Adjusting the strain along [1-100] under uniaxial stress to reach a required mean nearest-neighbour distance of Sc2AlN3 (P-3m1)

At which strain along [1-100] under uniaxial stress does the mean nearest-neighbour distance of Sc2AlN3 (P-3m1) come to 2.152 Å, within 0.001 Å? This was determined from PBEsol calculations in VASP 6.6.1. Only a fixed set of settings can be used for the runs, namely 0, +1, +2 and +3 %.

Starting at 0 %, the result is 2.155 Å. +2 % was taken next, giving 2.148 Å. This follows because the first run, made at an extreme setting, was too high, so only settings on one side were left.

The linear estimate based on the last two points is about +0.9 %. Since +1 % is the nearest setting that can be used, it was run next and yields 2.152 Å. With this, the tolerance is satisfied and the search was stopped.